**Tuning the volume per atom of NiCu5Sn2 (Amm2) through the biaxial strain in the (010) plane**

To find the biaxial strain in the (010) plane at which NiCu5Sn2 (Amm2) attains a volume per atom of 13.55 Å³, within 0.01 Å³, we performed a series of PBEsol calculations with VASP. Since runs are possible only at -3, -2, -1 and 0 %, the answer is restricted to these values.

Starting at 0 %, we obtain 13.58 Å³. It is known that stretching a crystal usually gives it more volume. As the current result was too high, this pointed to -1 % as the next setting, and the run there gave 13.51 Å³. The target of 13.55 Å³ falls between the results obtained at -1 % and 0 %, which are neighbours among the available settings. Neither result is within the tolerance, however, and the search therefore found no setting. The closest is 0 %, which gave 13.58 Å³, while linear interpolation puts the crossing at about -0.4 %.